We want to find the pressure at which LiCoO2 (R-3m) has a heat capacity at 300 K of 17.47 J/(K·mol of atoms), to within 0.08 J/(K·mol of atoms). The calculations are done with PBEsol in Quantum ESPRESSO 7.5. Keep in mind that calculations are possible at 0, 5, 10 and 15 GPa and at no other settings.

We start at 0 GPa and obtain 18.21 J/(K·mol of atoms). The first run used a setting at one end of the available range, and its result came out too high. Only settings on one side are left to try, so the next run uses 10 GPa. It gives 17.32 J/(K·mol of atoms).

Since the results at 0 GPa and 10 GPa bracket the target, the next run is at 5 GPa, in between. Result: 17.74 J/(K·mol of atoms). The target of 17.47 J/(K·mol of atoms) is enclosed by the results for 5 GPa and 10 GPa, two neighbouring settings, but the tolerance is met by neither. The nearer result belongs to 10 GPa and is 17.32 J/(K·mol of atoms). If one joins the two results by a straight line, it crosses the target at about 8.2 GPa.